**Finding the right biaxial strain in the (001) plane for a chosen volume per atom in Y2Zr2O7 (Fd-3m)**

At which biaxial strain in the (001) plane does the volume per atom of Y2Zr2O7 (Fd-3m) reach 12.835 Å³, within 0.020 Å³? Calculations with PET-OMat-S+D3(BJ) in UPET 0.3.1 can answer this. Runs were possible at a fixed set of settings only. These were -2.4, -1.6, -0.8 and 0 %.

The first run is at 0 %. It gives 13.102 Å³.

The current value is too high. Here the physics helps, since stretching a crystal usually gives it more volume. The next setting is therefore −1.6 %. It gives 12.822 Å³.

That meets the target of 12.835 Å³, so the search is over.

Exactly 12.835 Å³ would lie near −1.526 %, if we interpolate between the runs.